The question is which of 8 crystals of space group P3m1 that contain nitrogen reaches a maximum lasting d-shell moment of 0.052 μB, within 0.002 μB. Candidates are calculated one after another using PBEsol+DMFT in w2dynamics. Before these runs, all structures were relaxed using r2SCAN. DMFT describes the paramagnet at 600 K.

Earlier calculations give the maximum instantaneous d-shell moment of every candidate:

```
candidate  max. instantaneous moment of a d shell (μB)
Ta2VWN4                                          1.688
ZrNb2WN4                                         1.576
ZrMo3CN3                                         1.713
TiCoN2                                           1.703
Ta2WMoN4                                         1.651
Ta2Nb2CN                                         1.690
Nb2Mo2CN3                                        1.685
CaTiN2                                           1.323
```

For crystals of space group P3m1 that contain nitrogen, earlier calculations found a larger maximum lasting d-shell moment mostly where the maximum instantaneous d-shell moment is larger. The next candidate is picked on that basis.

Starting with ZrNb2WN4: 0.071 μB. The value lies above the target. A smaller maximum instantaneous d-shell moment is called for, and CaTiN2, at 1.323 μB, gives 0.053 μB. Found after two runs: this crystal is within the tolerance of the target value.